Using UPET with PET-OMAD-S, we searched for the strain along [11-20] under uniaxial stress that brought the mean nearest-neighbour distance of SiGe2 (P3m1) to 2.4093 Å, within a tolerance of 0.0001 Å. Only the settings -2, -1, 0, +1 and +2 % were available for the calculations.

We started at 0 % and obtained 2.4091 Å. The value obtained so far was too low. Since stretching a crystal usually moves its atoms apart, the search moved to +1 %, which gave 2.4094 Å. The result was accordingly accepted as matching the target of 2.4093 Å, and the search was stopped.